The aim is to find the pressure at which GeBi4Te7 (P-3m1) has a band gap of 0.355 eV to within 0.004 eV. Each run is a rev-vdW-DF2 calculation in VASP. The accessible settings are limited to 0, 1, 2, 3 and 4 GPa.

We start at 0 GPa and obtain 0.393 eV. Too high a value from the first run, made at the outermost setting, leaves one side to search. Running 2 GPa next yields 0.329 eV. A straight line through the two latest results crosses the target at roughly 1.2 GPa. With 1 GPa as the nearest available setting, the run gives 0.352 eV. This is within the tolerance, so the search ends after three runs.

All runs described above are listed below in the order they were made.

| pressure (GPa) | band gap (eV) |
|---|---|
| 0 | 0.393 |
| 2 | 0.329 |
| 1 | 0.352 |